**Volume per atom among crystals that contain scandium**

The target is a volume per atom of 11.4 Å³, within 0.5 Å³. The candidates are 13 crystals that contain scandium. They are calculated one after the other with SevenNet-l3i5 in SevenNet. Each candidate's mean atomic mass is already available. The table shows it:

| candidate | structure | mean atomic mass (u) |
|---|---|---|
| Sc4PClO4 | C2/m | 31.02 |
| YScN2 | C2/m | 40.47 |
| Sc2CuSiN4 | P-6m2 | 29.70 |
| ScAlO3 | R-3c | 23.99 |
| Sc6BiSb | P-6m2 | 75.06 |
| Sc2GaInSe6 | R3 | 74.83 |
| ScMnBi2O6 | R3 | 61.38 |
| Sc3In5N8 | P-42m | 51.31 |
| LaScSi2O7 | C2 | 32.00 |
| ScNiSb | half-Heusler | 75.14 |
| Sr2ScTaO6 | R-3 | 49.71 |
| ScGa2InO6 | P-3m1 | 39.52 |
| Sc3Zr2N3O4 | Immm | 35.28 |

Earlier results for crystals that contain scandium show that a higher mean atomic mass mostly goes with a larger volume per atom. This guides the choice among these candidates.

The search begins with Sc4PClO4. The result is 16.5 Å³. Above target. We move to a lower mean atomic mass and calculate ScAlO3, at 23.99 u. This gives 9.7 Å³. A straight line through the last two results puts the target at a mean atomic mass of about 25.75 u. Of the remaining candidates, Sc2CuSiN4 comes nearest, at 29.70 u. It gives 11.4 Å³. Its result meets the target of 11.4 Å³. This crystal is the answer.